The aim is to find, among 13 crystals of four elements, one whose formation energy is -0.73 eV/atom within 0.07 eV/atom. Candidates are done one at a time, with RPBE+D3 in VASP.

The candidates and their known mean atomic mass are as follows:

```
candidate,mean atomic mass (u)
MgZn2CdS4 (Pm),49.46
Ag3Bi2SbS6 (P-3m1),87.97
Si2GeSnO8 (P1),31.29
MgZn2CdSe4 (Pm),72.92
AlGaIn2O6 (P-6m2),42.23
In6Sb3AsP2 (P31m),99.26
MgZn2CdTe4 (Pm),97.23
ZnCdSiS4 (Imma),47.73
AlGaIn2S6 (P-6m2),51.87
ZnCdSn2O6 (R3),51.12
BiSbTe2Se (R3m),132.98
KLiH2Se2 (P-4m2),34.33
Mg2Hg4Te3Se3 (P3m1),122.56
```

Earlier results on crystals of four elements give a trend. Where the mean atomic mass is higher, the formation energy is mostly higher. The choice of candidate follows it.

The search starts with MgZn2CdTe4, whose formation energy is -0.49 eV/atom. The result lies above the target. Next is Ag3Bi2SbS6, with a lower mean atomic mass of 87.97 u. It gives -0.30 eV/atom. The rule of thumb fails for Ag3Bi2SbS6, since the result moved away from the target. More than the mean atomic mass plays a role. The search goes on. We are above the target. The next crystal, MgZn2CdSe4, has a lower mean atomic mass (72.92 u) and gives -0.77 eV/atom. This crystal is the one sought. No further candidates need checking.